Problem: find the biaxial strain in the (001) plane for which the density of CrO3 (Ama2) is 2.838 g/cm³, within 0.006 g/cm³. Method: calculations with PET-OMat-S+D3(BJ), carried out in UPET. Keep in mind that the crystal can be computed at -3.6, -2.4, -1.2 and 0 % only.

At −3.6 %, the first calculation gives 2.961 g/cm³.

The value so far is too high. Since stretching a crystal usually lowers its density, the next setting to try is −1.2 %, which gives 2.882 g/cm³.

From a straight line through the two latest points, the target should be near +0.1 %. At 0 %, the nearest possible setting, we get 2.837 g/cm³.

The search is therefore complete after three runs, with the result within the tolerance.